For AsP (single layer), the biaxial strain in its plane that gives a band gap of 0.696 eV, within 0.020 eV, is sought with PBEsol calculations in VASP. The search is limited to runs at -1.5, -0.75, 0, +0.75 and +1.5 %.

Run one: 0 %, with 0.569 eV. This is below the target. To find the direction, a second run follows at -1.5 %, giving 0.287 eV. A straight line through the last two runs reaches the target at about +0.68 %. The nearest available setting, +0.75 %, gives 0.703 eV. This is within tolerance of the target, 0.696 eV, and the search ends after three runs.